Suppose we want a crystal with a lattice parameter a of 5.0958 Å, give or take 0.0300 Å, among 10 crystals of space group R3 that contain oxygen. We calculate the lattice parameter a of the candidates one by one with SevenNet-0, using SevenNet. To guide the search, we can use the mean atomic mass of each candidate, which is already known and given in the table.

```
candidate  mean atomic mass (u)
Mg2ZrGeO6                 30.85
FeSnBi2O6                 68.85
In3BiO6                   64.94
AlGa3O6                   33.21
CaZn5O6                   38.58
Mg2HfSiO6                 35.12
LiNbWO6                   42.19
LiHf2BiO6                 66.89
Mg2TiGeO6                 26.51
Al2RuBiO6                 46.00
```

Among crystals of space group R3 that contain oxygen, earlier results show that the lattice parameter a is mostly larger when the mean atomic mass is higher. This guided which candidate we tried.

The first candidate is In3BiO6, and its lattice parameter a comes out as 5.7142 Å. We need to bring the value down, so the next crystal should have a lower mean atomic mass. We pick Mg2HfSiO6 (35.12 u) and get 5.0990 Å. That matches the target of 5.0958 Å, and so this crystal is the one sought. The search took two runs in total.